# Choice of share of Rb replaced by K for a target maximum zone-centre vibration frequency in RbNaTe (half-Heusler)

I ask at which share of Rb replaced by K the maximum zone-centre vibration frequency of RbNaTe (half-Heusler) reaches 137.13 cm⁻¹, within 1.00 cm⁻¹, and answer it with SevenNet-0+D3(BJ) calculations in SevenNet. The available settings are limited to 0, 25, 75 and 100 %. No other settings can be run.

I start at 75 % and obtain 149.20 cm⁻¹. That is too high, and one run does not show which way to go, so I make a second run at 100 %. It gives 154.22 cm⁻¹. From the last two runs, a straight line points to about 15 %. At 25 %, the nearest available setting, the result is 137.06 cm⁻¹. This meets the target of 137.13 cm⁻¹ within the tolerance, so no further run is needed.